**Solution sheet: strain along [111] under uniaxial stress and the mean nearest-neighbour distance of V4Ni4Si3Sn (P-43m)**

The target is a mean nearest-neighbour distance of 2.3561 Å for V4Ni4Si3Sn (P-43m), within 0.0010 Å. The setting to vary is the strain along [111] under uniaxial stress. Each run uses PBE in VASP. We can run the calculation at -2.4, -1.6, -0.8 and 0 % only.

First run: 0 %. Result: 2.3751 Å. The result is too high. Recall that stretching a crystal usually moves its atoms apart. We therefore try -0.8 % and get 2.3654 Å.

A linear estimate from the last two runs gives about -1.57 %. The closest setting we can use is -1.6 %. The result is 2.3561 Å. This is within the tolerance of the target value. We stop here after three runs.